This search looks for the biaxial strain in the (0001) plane at which the density of Pt (hcp) comes to 20.791 g/cm³, within 0.030 g/cm³, using PBEsol in SIESTA 5.4.2. Only the settings 0, +1.5, +3 and +4.5 % are available for runs.

The first run, at 0 %, gives 21.397 g/cm³. Because stretching a crystal usually lowers its density, a result that is too high points to +1.5 % as the next setting. That run gives 21.110 g/cm³. A straight line through the last two runs reaches the target at about +3.2 %. The nearest available setting is +3 %, which gives 20.907 g/cm³. From a linear estimate on the last two points, the target lies at about +3.9 %. The run at the nearest setting, +4.5 %, gives 20.812 g/cm³. This value falls within the tolerance, and the search concludes.